Which of 14 crystals of space group P3m1 has an elastic constant C11 of 101.5 GPa, within 10.0 GPa? We calculate the elastic constant C11 with PET-OMAD-S in UPET, one candidate at a time. Earlier calculations give the mean nearest-neighbour distance of each candidate:

```
candidate     mean nearest-neighbour distance (Å)
Al2SbAs                                      2.52
AlIn5Sb4P2                                   2.65
SrZnCdAs2                                    2.72
CuAuPdSn2                                    2.63
PdPtSbP                                      2.58
HfSi4C5                                      1.91
Al3AsPN                                      2.16
Mg2Cd4Te3Se3                                 2.67
Zr2NbCN2                                     2.24
CdSnPbSe3                                    2.91
Cd3TeSeS                                     2.61
TaNbVN3                                      2.15
Li2Ga2InAs                                   2.70
B3SbAsP                                      2.04
```

The choice follows a trend seen in earlier results for crystals of space group P3m1. Those with a larger mean nearest-neighbour distance mostly have a lower elastic constant C11.

The first candidate is HfSi4C5, with an elastic constant C11 of 380.5 GPa. That is too high, so the next candidate has a larger mean nearest-neighbour distance: Al2SbAs, at 2.52 Å. It gives 96.9 GPa. The value falls within the tolerance, which makes this the crystal the search looks for.